We ask at which biaxial strain in the (110) plane the strain normal to the plane of FeNi6Pt (P4/mmm) reaches -0.48 %, within 0.09 %, and answer this with SevenNet-l3i5 calculations in SevenNet. Runs are available at -1, -0.5, +0.5 and +1 % and at no other settings.

At -0.5 %, the starting point, the result is 0.47 %. The value so far is too high. Since a crystal that is stretched in a plane usually gets thinner across it, the next run moved to +1 %, which gave -0.85 %.

Following a straight line through the two most recent runs, we expect the target around +0.58 %. At +0.5 %, the nearest available setting, we obtain -0.44 %. The result falls within the tolerance, so this setting is the one we keep.